**Search among crystals of space group R-3m for a target volume per atom**

Of 13 crystals of space group R-3m, which reaches a volume per atom of 26.4 Å³, within 0.7 Å³? Calculations with r2SCAN in the unnamed plane-wave code answer this, one candidate at a time. The following table gives the known mean atomic mass of each candidate.

| candidate | mean atomic mass (u) |
|---|---|
| LuScP2 | 70.47 |
| LaH3 | 35.48 |
| LuGaP2 | 76.66 |
| Ba2SeO | 92.41 |
| W | 183.84 |
| Zr3N2 | 60.34 |
| In | 114.82 |
| Sr2TeO | 79.71 |
| TiCo | 53.40 |
| Sn | 118.71 |
| MgO | 20.15 |
| Ca2SeO | 43.78 |
| Sr2SeO | 67.55 |

Earlier results for crystals of space group R-3m show that a higher mean atomic mass mostly goes with a larger volume per atom. This guides the choice of candidates.

Starting with Ca2SeO gives a volume per atom of 19.4 Å³.

The value lies below the target, so Ba2SeO is chosen for its higher mean atomic mass, 92.41 u. It yields 28.0 Å³.

Following a linear estimate, the target should lie at a mean atomic mass of about 83.36 u. No remaining crystal is closer to this than Sr2TeO, at 79.71 u. Its result is 26.1 Å³.

That is close enough to the target, and this crystal is the one looked for.